# The volume per atom of crystals that contain boron: a targeted screening

This search looks among 12 crystals that contain boron for one whose volume per atom is 11.8 Å³ within 0.2 Å³, calculating candidates one by one with PBE in VASP 6.6.1. The table below gives the known mean atomic mass of each candidate.

| candidate | structure | mean atomic mass (u) |
|---|---|---|
| InBAsN | R3m | 54 |
| InCo22B6 | Fm-3m | 51 |
| Ho5Co18Ni3B4 | P6/mmm | 70 |
| VBO3 | R-3c | 22 |
| TmFe12B6 | R-3m | 48 |
| Er3Co5Ni6B4 | P6/mmm | 66 |
| Al3In2B3N8 | Pm | 28 |
| InB3N4 | P-43m | 25 |
| Pr2Fe3B4C2 | C2/c | 47 |
| V11CoB8 | P2/m | 35 |
| Ta3B2 | P4/mbm | 113 |
| NbV3In2B | Fd-3m | 69 |

The choice of candidates was guided by earlier results for crystals that contain boron, in which a higher mean atomic mass mostly came with a larger volume per atom. For the first candidate, Ho5Co18Ni3B4, the calculation gives 12.5 Å³. This is too high, so a crystal with a lower mean atomic mass comes next: Er3Co5Ni6B4, whose mean atomic mass is 66 u. It gives 11.8 Å³. The search thus ends with this crystal as the one that was sought.